I look for the strain along [001] under uniaxial stress that gives Ca (fcc) a mean nearest-neighbour distance of 3.9633 Å, within 0.0020 Å. Method: RPBE, run in the unnamed plane-wave code. My choice is limited to -3, -2, -1 and 0 %.

I begin with 0 % and get 3.9748 Å.

Current result: too high. Because stretching a crystal usually moves its atoms apart, the next setting is -1 %. It gives 3.9634 Å.

That is within the tolerance, so I stop here.